The pressure is sought at which Na6CdSn2 (C2/m) has a lattice parameter c of 8.9681 Å, to within 0.0400 Å. The lattice parameter c is calculated with r2SCAN using VASP 6.6.1. Runs can be performed at 0, 2, 4 and 6 GPa, and at no other setting.

A first calculation at 6 GPa gives 8.4739 Å. It is known that pressure usually shortens the lattice parameters. As the value was too low, the search moved to 2 GPa, and the result was 8.9579 Å. This meets the target within the tolerance. In total, two runs were needed.